Which of 9 crystals of two elements has an effective electron mass of 0.33 mₑ, within 0.01 mₑ? We calculate the effective electron mass with AM05 in VASP, one candidate at a time. We already know the minimum direct gap of each candidate from previous calculations. The values are as follows.

```
candidate,structure,minimum direct gap (eV)
Li2Se,antifluorite,3.40
Ge3N4,P31c,2.06
K2Se,antifluorite,2.35
Si3N4,P31c,4.66
Rb2Se,antifluorite,2.23
SnO2,rutile,0.92
Na2Se,antifluorite,2.10
BaSe,rock salt,2.15
CaS,rock salt,3.06
```

Earlier results for crystals of two elements show that those with a larger minimum direct gap mostly have a larger effective electron mass. We use this to guide the choice.

The first candidate is Na2Se. It gives 0.24 mₑ. That is too low, so we turn to a crystal with a larger minimum direct gap: CaS, with 3.06 eV. It gives 0.41 mₑ. The last two results, on a straight line, place the target at a minimum direct gap near 2.61 eV. K2Se lies closest with 2.35 eV and gives 0.33 mₑ. That value matches the target, 0.33 mₑ, and the search ends after three runs.